Biaxial strain in its plane needed for a target electron affinity of WMoTe4 (single layer)

Aim: find the biaxial strain in its plane at which the electron affinity of WMoTe4 (single layer) reaches 3.86 eV, within 0.01 eV. Calculations with PBEsol in the unnamed plane-wave code answer this. Runs are possible only at 0, +0.8, +1.6 and +2.4 %.

First run at 0 %. Result: 3.66 eV. The first run used a setting at one end of the range. Its value was too low. Only settings on one side remain. The next run uses +0.8 %. It gives 3.76 eV. A straight line through the last two runs reaches the target at about +1.60 %. The nearest available setting is +1.6 %. It gives 3.86 eV. This matches 3.86 eV within the tolerance. The search stops after three runs.